Searching crystals that contain silver for a given volume per atom

Which of these 15 crystals that contain silver has a volume per atom of 16.0 Å³, within 0.4 Å³? Each candidate is calculated in turn, with PBEsol in SIESTA 5.4.2.

The mean atomic mass is known for all of them. It is listed below.

```
candidate              mean atomic mass (u)
Ag3SbTe4 (Pm-3m)                     119.47
Al5AgWMo (P4/mmm)                     65.32
LiZnAgS2 (I-4m2)                      48.86
Ag2SnPbO4 (P-6m2)                     75.71
AgSnBO4 (I-4)                         43.06
Ag3Pd3Sn2 (R3m)                      110.04
AgSnF6 (P-1)                          42.57
TiAg (P4/nmm)                         77.87
AlGaAg2O4 (R-3m)                      47.06
LiAgTe (half-Heusler)                 80.80
InAg (Fd-3m)                         111.34
Cu2AgAu (P3m1)                       107.98
Ni4AgPdSn2 (R3m)                      85.81
CrAgS2 (R3m)                          56.00
Al7GaAg4 (R3m)                        57.51
```

Earlier data on crystals that contain silver help here. Those with a higher mean atomic mass tend to have a larger volume per atom. So the mean atomic mass points to the next candidate.

Cu2AgAu is calculated first. It gives 14.4 Å³.

Since the result is too low, the next candidate has a higher mean atomic mass. This is Ag3SbTe4, with 119.47 u. Its result: 25.5 Å³.

By a linear estimate the target lies at a mean atomic mass near 109.64 u. Among those left, Ag3Pd3Sn2 is closest (110.04 u). Its result: 16.9 Å³.

After three runs, no crystal was found. The wanted crystal should have a mean atomic mass from 107.98 u to 110.04 u. This follows from the results and from the rule that guided the search. None of the remaining candidates falls in that window. The nearest value came from Ag3Pd3Sn2: 16.9 Å³.